The Fermi velocity of crystals of space group Cmmm: a targeted search

Which of 9 crystals of space group Cmmm has a Fermi velocity of 3.9 ×10⁵ m/s, within 0.1 ×10⁵ m/s? We answer this by calculating one candidate at a time with TPSS in VASP.

Previous calculations provide the mean nearest-neighbour distance of all candidates, and we summarise them in the table that follows.

| candidate | mean nearest-neighbour distance (Å) |
|---|---|
| NbSi | 2.5983 |
| CuIr | 2.5789 |
| TaAg | 2.7427 |
| AgW | 2.6917 |
| AgMo | 2.6602 |
| CoCu | 2.4230 |
| AgRe | 2.6873 |
| TiSi | 2.6326 |
| HfSi | 2.7250 |

Previous results for crystals of space group Cmmm suggest a rule we can use here: a larger mean nearest-neighbour distance mostly comes with a higher Fermi velocity. We pick candidates accordingly. The first calculation, for AgMo, gives 5.5 ×10⁵ m/s. The result is above the target. We therefore choose a candidate with a smaller mean nearest-neighbour distance, namely CuIr (2.5789 Å), and obtain 4.2 ×10⁵ m/s. That is too high, so a crystal with a smaller mean nearest-neighbour distance is next: CoCu, with a mean nearest-neighbour distance of 2.4230 Å. It gives 3.9 ×10⁵ m/s. That meets the target of 3.9 ×10⁵ m/s, so the search stops with this crystal.